The pressure is adjusted until the change in volume per atom of AlH3 (R-3c) lies within 0.40 % of -11.45 %. Each run uses PBEsol as implemented in VASP 6.6.1. The search is restricted to 1.5, 3, 4.5 and 6 GPa, since runs are possible at these settings alone.

The initial setting is 4.5 GPa. It gives -9.09 %. The result lies above the target. To find the direction, a second run follows at 3 GPa, giving -6.59 %. The last two runs suggest, by a linear estimate, a setting of about 5.9 GPa. The closest available one is 6 GPa. It gives -11.26 %. The target was -11.45 %, and this result lies within the tolerance. The search therefore ends.